Among 13 point defects in crystals that contain arsenic, a crystal with a change in volume per atom of -2.3 % within 0.2 % is sought. The change in volume per atom is obtained for one candidate after another from PBEsol calculations in GPAW 26.7.0. The candidates and their distance to the site's neighbours, as obtained in earlier calculations, are listed in the table below.

```
candidate    crystal structure                      defect  mean distance to neighbours (Å)
Al3SbAs2                  Imm2  Sn-doped, cell of 30 atoms                             2.63
AlGa2Sb2As                P3m1  Si-doped, cell of 24 atoms                             2.42
Ga4InAs5                   I-4                      25% Be                             2.25
Al3Ga2InAs6                 Cm  Cd-doped, cell of 24 atoms                             2.59
Al2BAs3                   P3m1  Ge-doped, cell of 36 atoms                             2.62
Ga4SbAs3                  P3m1  Ge-doped, cell of 32 atoms                             2.57
Al4B2Sb3As3               P3m1  Sn-doped, cell of 36 atoms                             2.57
Al2Ga3SbAs4                R3m  Pb-doped, cell of 30 atoms                             2.74
Al3Ga4As7                   C2  Zn-doped, cell of 28 atoms                             2.43
ZrTiAs2                  P-6m2   P-doped, cell of 32 atoms                             2.69
AlGa4As5                   I-4  Sn-doped, cell of 40 atoms                             2.62
Al4Sb3As                 P-43m  Zn-doped, cell of 32 atoms                             2.57
Ga2In2SbAs3                R3m  Si-doped, cell of 32 atoms                             2.47
```

Among point defects in crystals that contain arsenic, a larger distance to the site's neighbours has in earlier results mostly gone with a larger change in volume per atom. The choice of candidates is guided accordingly.

The initial candidate is Cd-doped Al3Ga2InAs6, which gives 1.2 %. With the result too high, a candidate with a smaller distance to the site's neighbours is selected, namely Si-doped AlGa2Sb2As at 2.42 Å. It yields -2.3 %. This crystal matches the target of -2.3 % within the tolerance. The search ends after two runs.